For ZrRuN2 (R-3m), the aim is a volume per atom of 10.491 Å³, within 0.010 Å³, and the strain along [11-20] under uniaxial stress needed for it is sought through calculations with PBEsol in VASP 6.6.1. Runs could be performed at -3, -1.5, 0, +1.5 and +3 % and at no other settings.

At +1.5 %, the first run yields 10.422 Å³.

Here the value was too low, and stretching a crystal usually gives it more volume. The next setting chosen on that basis was +3 %, giving 10.495 Å³.

That result is within the tolerance, and no further runs were needed.

An interpolation between the runs puts exactly 10.491 Å³ at about +2.92 %.